# A search over the pressure for a chosen mean nearest-neighbour distance of YRe2SiC (Cmcm)

Using PBE in GPAW 26.7.0, we seek the pressure for which the mean nearest-neighbour distance of YRe2SiC (Cmcm) comes to 2.183 Å, allowing a tolerance of 0.001 Å. Only the settings 0, 2, 4 and 8 GPa were available for the calculations, and any answer must be drawn from them.

A first calculation at 4 GPa gives 2.194 Å. The value so far was too high. Because pressure usually brings the atoms closer together, the next run used 8 GPa, which gave 2.183 Å. The result falls within the tolerance, which ends the search after two runs.